We have 15 tin-doped crystals and want the one whose substitution energy is 1.8 eV, give or take 0.3 eV. Each candidate is calculated separately with r2SCAN in the unnamed code.

For each candidate, the change in volume per atom is known from earlier work. The table lists them.

| candidate | crystal structure | defect | change in volume (%) |
|---|---|---|---|
| InAs | zinc blende | Sn-doped, cell of 32 atoms | 0.993 |
| AgPt3 | Cu3Au type | Sn-doped, cell of 32 atoms | 0.488 |
| La2MgZn3Al4 | P-4m2 | Sn-doped, cell of 30 atoms | 1.234 |
| AlAs | NiAs type | Sn-doped, cell of 36 atoms | 1.881 |
| Sc2GaInO6 | R3 | Sn-doped, cell of 40 atoms | 2.332 |
| ScAl2In3N6 | P31m | Sn-doped, cell of 36 atoms | 0.486 |
| MnAl2Si | P6_3/mmc | Sn-doped, cell of 32 atoms | 1.571 |
| CaAl2O4 | P2_1/m | Sn-doped, cell of 28 atoms | 5.599 |
| YScPt2Bi2 | P-4m2 | Sn-doped, cell of 24 atoms | -0.483 |
| In4AsP3 | P-43m | Sn-doped, cell of 32 atoms | 2.057 |
| GaInN2 | R3m | Sn-doped, cell of 28 atoms | 2.731 |
| W4Si5Ge3 | Amm2 | Sn-doped, cell of 24 atoms | 2.056 |
| Nb2WSi3C6 | P3m1 | Sn-doped, cell of 48 atoms | 4.251 |
| In7Sb2As5 | C2/m | Sn-doped, cell of 28 atoms | 0.094 |
| SrAgBiSe3 | P2_1/m | Sn-doped, cell of 24 atoms | -0.775 |

Among tin-doped crystals, a larger change in volume per atom has mostly gone together with a higher substitution energy in earlier results, and we can use that to pick candidates.

First up is Sn-doped AlAs, with a substitution energy of 1.2 eV. That is too low, so the next candidate should have a larger change in volume per atom: Sn-doped Sc2GaInO6, with 2.332 %. It gives 2.6 eV. Drawing a straight line through the last two points, the target sits near a change in volume per atom of 2.074 %. The closest remaining crystal is Sn-doped In4AsP3, at 2.057 %, which gives 1.8 eV. So this crystal is the one, found after three runs.